In this exercise we look for the biaxial strain in the (0001) plane at which Ru6WMo (P-6m2) has a density of 12.883 g/cm³, within 0.020 g/cm³. The calculations are done with PET-OMat-S in UPET 0.3.1. Runs are available only at 0, +1, +2 and +3 %, and no intermediate settings may be used.

The first run, at +2 %, gives 12.550 g/cm³. At this stage the value is too low. It is known that stretching a crystal usually lowers its density, and so the setting +1 % should bring the value closer to the target. The run gives 12.710 g/cm³.

The straight line through the two latest runs meets the target at about -0.1 %. Taking the nearest available setting, 0 %, we find 12.873 g/cm³. The result is within the tolerance of the target, so we stop here, having made three runs.

For reference, every run from this exercise is collected in the following table in the order it was carried out.

| strain (%) | density (g/cm³) |
|---|---|
| 2 | 12.550 |
| 1 | 12.710 |
| 0 | 12.873 |